Finding a given minimum direct gap among sheets that contain tin

The question is which of 14 sheets that contain tin has a minimum direct gap of 1.22 eV, within 0.03 eV. The minimum direct gap is calculated with r2SCAN+D3(BJ) in VASP 6.6.1, one candidate at a time.

Below is the mean nearest-neighbour distance of each candidate, taken from earlier calculations.

| candidate | form | mean nearest-neighbour distance (Å) |
|---|---|---|
| GeSn2S6 | single layer | 2.457 |
| PtSn2Se5S | 2 layers | 2.505 |
| Pt2Sn2SeS7 | 2 layers | 2.452 |
| Zr2PtSnS8 | single layer | 2.470 |
| ZrSn2Se3S3 | single layer | 2.599 |
| Zr2HfSnS8 | single layer | 2.542 |
| Hf2Sn2Se5S3 | single layer | 2.606 |
| Hf2SnS6 | single layer | 2.521 |
| Sn2TeSe2S | single layer | 2.681 |
| ZnSn3O4 | single layer | 2.083 |
| Pt2SnSe4S2 | 2 layers | 2.465 |
| ZrSnS4 | 3 layers | 2.554 |
| GeSn3S8 | single layer | 2.499 |
| HfSn2S6 | 2 layers | 2.551 |

For sheets that contain tin, earlier results show a smaller minimum direct gap mostly in those with a larger mean nearest-neighbour distance. The search follows this.

The first candidate is ZnSn3O4, with a minimum direct gap of 2.97 eV.

The value is too high, so a larger mean nearest-neighbour distance is needed. PtSn2Se5S, at 2.505 Å, gives 1.54 eV.

A straight line through the last two results puts the target at a mean nearest-neighbour distance of about 2.599 Å. Of those left, ZrSn2Se3S3 comes nearest (2.599 Å), and it gives 1.20 eV.

That meets the target of 1.22 eV, and the search stops after three runs.